The task: among 9 crystals of space group P3m1 that contain arsenic, find one with a minimum direct gap of 0.563 eV, give or take 0.050 eV. Each candidate is calculated separately with PBE+D3(BJ), using GPAW. A relaxation with PBE provided the crystal structures for these calculations. To guide the choice, we use the mean atomic mass, which is known for all candidates:

<table>
<tr><th>candidate</th><th>mean atomic mass (u)</th></tr>
<tr><td>Ga2AsP</td><td>61</td></tr>
<tr><td>Al3SbAsP</td><td>51</td></tr>
<tr><td>Al2GaAsP2</td><td>43</td></tr>
<tr><td>Al3Sb2As</td><td>67</td></tr>
<tr><td>GaIn2AsP2</td><td>73</td></tr>
<tr><td>AlGa2As3</td><td>65</td></tr>
<tr><td>AlGa2AsP2</td><td>51</td></tr>
<tr><td>Al2InAsP2</td><td>51</td></tr>
<tr><td>Al3As2P</td><td>44</td></tr>
</table>

To choose the next candidate, we use a trend from earlier results for crystals of space group P3m1 that contain arsenic: where the mean atomic mass is higher, the minimum direct gap is mostly smaller. Our first calculation is for Al2InAsP2, and it gives a minimum direct gap of 0.938 eV. Since the result exceeds the target, the next candidate has a higher mean atomic mass. This is Ga2AsP (61 u), which gives 0.731 eV. Drawing a straight line through the last two points, we expect the target near a mean atomic mass of 69 u. The closest candidate left is Al3Sb2As, at 67 u. Its result is 0.354 eV. Using a linear estimate through the last two points, we aim for a mean atomic mass of about 64 u. That leads us to AlGa2As3, with 65 u, and the result is 0.570 eV. This crystal meets the target, and we have found it after four runs.